Our candidates are 13 crystals of space group R3m. The goal is a volume per atom of 21.145 Å³, within 0.600 Å³. Each calculation uses r2SCAN in GPAW 26.7.0 and covers one crystal.

We do not need to calculate the mean atomic mass. It is known for all candidates:

```
candidate  mean atomic mass (u)
ScAlO3                    23.99
HfTaSiC                   99.88
CaAlSbS                   55.22
CsIO3                     61.56
MgGeN2                    31.24
AlCu2Pt                   87.29
ZnAlSbSe                  73.27
Tl3AsO3                  105.15
HgNO3                     52.52
Ge3C                      57.48
TiAlCN                    25.22
NbVSiC                    45.99
ZnAlSbS                   61.55
```

To choose, we use what earlier results show for crystals of space group R3m. Those with a higher mean atomic mass mostly have a larger volume per atom as well.

First candidate: Ge3C. Its volume per atom is 17.255 Å³.

This is too low, so we go to a crystal with a higher mean atomic mass. That is ZnAlSbSe, with 73.27 u. Its result is 26.139 Å³.

Draw a straight line through the last two results. It reaches the target near a mean atomic mass of 64.39 u. The closest remaining candidate is CsIO3 (61.56 u), and it gives 20.652 Å³.

That is close enough to 21.145 Å³. This crystal is the one we wanted.